Among 10 crystals of three elements, we searched for one with an effective hole mass of 1.281 mₑ, within 0.100 mₑ, calculating the effective hole mass with PBE in CP2K for one candidate at a time.

The band gap of each candidate, known from earlier calculations, is listed below.

| candidate | band gap (eV) |
|---|---|
| Na3LiH4 (Pm-3m) | 3.600 |
| Zr3GeO8 (I-42m) | 4.023 |
| AuAsO2 (R-3m) | 0.317 |
| ScAgS2 (R3m) | 1.246 |
| Ge2CO6 (C2) | 3.358 |
| Lu3NbO7 (Cmcm) | 2.625 |
| LiAlS2 (Pmmm) | 0.787 |
| FeAsO3 (R3m) | 1.083 |
| FeSbO3 (R3c) | 1.119 |
| TaCuN2 (R-3m) | 0.733 |

For crystals of three elements, earlier results indicated that the effective hole mass was mostly larger when the band gap was larger. The choice of candidates followed this trend.

The search started with FeSbO3 and obtained 1.914 mₑ.

This result was too high, so a crystal with a smaller band gap was taken next: AuAsO2, with 0.317 eV, gave 1.346 mₑ.

The result met the target of 1.281 mₑ within the tolerance, and this crystal was taken as the one sought.